The objective was a volume per atom of 7.951 Å³ (tolerance 0.006 Å³) for FeB (Pnma), adjusted through the strain along [100] under uniaxial stress. Runs were done in the chgnet package with CHGNet 0.3.0. The calculations could be set up at -4.5, -3, -1.5 and 0 % and at no other settings.

The first run, at 0 %, gave 7.992 Å³. It was known that stretching a crystal usually gives it more volume. As the current value was too high, the search moved to -3 %, which gave 7.913 Å³. By linear estimate from the two latest runs, the target lay near -1.6 %. The next run used -1.5 % and gave 7.951 Å³. This was within the tolerance, and the search ended after three runs.